# Finding the pressure that gives KLaCr2O6 (P4/mmm) its target lattice parameter a

The question for KLaCr2O6 (P4/mmm) is at which pressure its lattice parameter a reaches 3.8676 Å, within 0.0040 Å. We answer it with PET-OMat-S calculations in UPET. The choice is restricted to the settings we can actually run, which are 0, 2, 4 and 8 GPa.

Our first run is at 0 GPa. It comes out at 3.9063 Å.

So far the result is too high. We know that pressure usually shortens the lattice parameters, so that points to 4 GPa as the next setting. It gives 3.8657 Å. Good enough: it is inside the tolerance band around 3.8676 Å, so no further runs are needed.